Control of the pressure to set the band gap of B6AsN5 (Cm)

For B6AsN5 (Cm), the pressure required for a band gap of 0.538 eV within 0.007 eV is located by successive LDA runs in CP2K. Structural relaxation was performed with r2SCAN before the property calculations. Calculations are available only at the following settings: 0, 4, 8 and 12 GPa.

An initial run at 0 GPa gives 0.570 eV.
With the first result, obtained at the end of the range, exceeding the target, the remaining candidates all lie on one side. 8 GPa follows and yields 0.482 eV.
The linear estimate is 2.9 GPa. The nearest setting, 4 GPa, is calculated next and gives 0.536 eV.
The setting 4 GPa yields 0.536 eV, which satisfies the target of 0.538 eV. Three runs were needed.

The runs, in chronological order, are summarized in the following table.

| pressure (GPa) | band gap (eV) |
|---|---|
| 0 | 0.570 |
| 8 | 0.482 |
| 4 | 0.536 |